For MoSi2 (I4/mmm), I'm looking for the thickness of a film with (001) faces that gives a density of states near the Fermi level of 0.32 states/eV per atom ± 0.03 states/eV per atom, using rVV10 in VASP 6.6.1. Structures: relaxed earlier with PBEsol, then used as they were. The settings we could run are 3.9, 7.8, 11.7 and 15.6 Å. Nothing in between was computed.

The first calculation, at 3.9 Å, gives 1.26 states/eV per atom. First run: an extreme setting, and the value is too high. There is nothing further out in that direction, so the search moves the other way. 7.8 Å gives 0.47 states/eV per atom.

Right direction, not far enough yet. Going on to 15.6 Å gives 0.25 states/eV per atom. With the target bracketed by 7.8 Å and 15.6 Å, 11.7 Å is the next setting to try, and it gives 0.33 states/eV per atom. Done. At 11.7 Å the result is 0.33 states/eV per atom, within range of 0.32 states/eV per atom, after four runs.